Using PBE+D3(BJ) in Quantum ESPRESSO, we calculate the energy above the bulk of 12 sheets that contain gallium one by one until one reaches 0.47 J/m² within 0.01 J/m². The following table collects the mean nearest-neighbour distance of the candidates, taken from earlier calculations.

```
candidate          form  mean nearest-neighbour distance (Å)
GaInSeS        2 layers                               2.5100
GaInS2     single layer                               2.4429
GaInSe2        3 layers                               2.5738
GaTe           3 layers                               2.5633
GaSe           4 layers                               2.4590
LaGaTe3    single layer                               2.8149
Ga2SeS         3 layers                               2.4085
GaS        single layer                               2.3454
GaIn3S4    single layer                               2.4598
Ga4N3Cl3   single layer                               1.9704
GaInO2     single layer                               2.0388
Ga2TeSe        4 layers                               2.5122
```

Among sheets that contain gallium, a larger mean nearest-neighbour distance mostly goes with a higher energy above the bulk, according to earlier results. The search uses this to pick the next candidate.

The first candidate is Ga4N3Cl3, and its energy above the bulk comes out as 0.24 J/m².

The result falls short of the target. We therefore pick GaInSe2, whose mean nearest-neighbour distance is larger at 2.5738 Å, and obtain 0.33 J/m².

Since the value lies below the target, we choose a larger mean nearest-neighbour distance and calculate LaGaTe3 (2.8149 Å), which gives 0.47 J/m².

This crystal is the one the search looks for, so it ends here.